The question is at which strain along [0001] under uniaxial stress the uniaxial stress of Ge3N4 (P6_3/m) reaches 2.9 GPa, within 0.6 GPa. I answered it with r2SCAN calculations in the unnamed plane-wave code. You can't pick an arbitrary value here. Runs are possible only at -1.6, -0.8, +0.8 and +1.6 %.

I started at −1.6 %, which gives −6.6 GPa. The value so far is too low. Since more stretching needs more tensile stress, the next setting to try is −0.8 %, and that gives −3.2 GPa. From the last two results, a straight line hits the target at roughly +0.64 %. The nearest setting, +0.8 %, gives 3.1 GPa. That meets the target within the tolerance, and the search ends here.